Which thickness of a film with (11-20) faces gives MgCd3Se3S (R3m) the minimum direct gap I want

The question here is which thickness of a film with (11-20) faces gives MgCd3Se3S (R3m) a minimum direct gap of 2.561 eV, within 0.030 eV. I calculated it with RPBE in SIESTA 5.4.2. Structure relaxation was done earlier with PBEsol, and I kept those structures here. I have 4.2, 6.4, 8.5 and 10.6 Å to choose from when setting up runs, and nothing in between.

I began with 6.4 Å and got 2.132 eV. Since the result is too low and I could not yet tell which way to move, I tried 4.2 Å: 2.570 eV. That is close enough to 2.561 eV, so I ended the search here.